This section searches for the share of Al replaced by In that brings the maximum zone-centre vibration frequency of Al4GaSb5 (Imm2) to 303 cm⁻¹, within 2 cm⁻¹. All runs use PET-OMAD-S in UPET. The calculations are possible at 25, 50, 75 and 100 % and at no other setting.

We begin with a run at 25 %, which gives 318 cm⁻¹. I start at one end of the range, and the result is too high. This leaves settings on one side only. With 75 %, the value becomes 298 cm⁻¹.

Since the results at 25 % and 75 % bracket the target, we choose 50 %, which lies between them, and obtain 303 cm⁻¹. The run at 50 % gives 303 cm⁻¹ and so meets the target. In all, we make three runs.